# A search over thickness of a film with (110) faces for a chosen electron affinity of SiN2 (Pa-3)

This search concerned the thickness of a film with (110) faces needed for SiN2 (Pa-3) to reach an electron affinity of 5.19 eV, within 0.01 eV. The electron affinity was calculated with LDA, using GPAW 26.7.0. Relaxation of the crystal structures had been carried out beforehand with HSE06. Runs were possible at 4.7, 6.3, 7.9 and 9.4 Å and at no intermediate or further settings.

At 4.7 Å, the first run gave 5.28 eV.

Since the first run was at the limit of the range and gave too high a value, every remaining candidate lay on one side of it. The following run used 7.9 Å and returned 5.19 eV. The search was therefore finished, having reached 5.19 eV within the tolerance.